At which biaxial strain in the (110) plane does the volume per atom of KMgP (P4/nmm) reach 23.95 Å³, within 0.08 Å³? PBEsol calculations in VASP answer this. The answer is limited to the computed settings, which are -4.5, -3, -1.5 and 0 %.

Starting at 0 %, the run gives 24.51 Å³.

So far the value is too high. It is known that stretching a crystal usually gives it more volume. Accordingly -1.5 % is tried next and yields 23.93 Å³. This satisfies the tolerance. No more settings are tried.